To determine the pressure that gives TaNbSe5 (Amm2) a density of 5.553 g/cm³ (within 0.009 g/cm³), I performed calculations with PBE in SIESTA 5.4.2. The available data are limited to the settings 0, 0.5, 1 and 1.5 GPa.

I started the search at 0 GPa, where the value comes out as 5.438 g/cm³. The search has so far produced a value that is too low. As pressure raises the density, the setting to try next is 1 GPa. Its result is 5.527 g/cm³.

A linear estimate from the last two results places the target near 1.29 GPa. I therefore ran at 1.5 GPa, the closest setting available, which gives 5.572 g/cm³. The search ends without a setting that satisfies the tolerance. I find the target of 5.553 g/cm³ enclosed by the results of the neighbouring settings 1 GPa and 1.5 GPa, yet both miss it by too much. The closest result is 5.572 g/cm³, for 1.5 GPa. Interpolating linearly between the two, I estimate that the target would be reached at about 1.29 GPa.